This search asks which thickness of a film with (110) faces gives Hf2Au (I4/mmm) a density of states near the Fermi level of 1.517 states/eV per atom, within 0.020 states/eV per atom. The calculations are done with PBEsol in the unnamed code. Runs can be done at 4.5, 6.8, 9.1 and 11.3 Å, but not at any setting in between or beyond.

At 11.3 Å, the first result is 1.097 states/eV per atom. The value from the first run, taken at one end of the settings, is too low. Settings on one side are all that is left to try. Next comes 6.8 Å, giving 1.504 states/eV per atom. That meets the target of 1.517 states/eV per atom. The search is complete after two runs.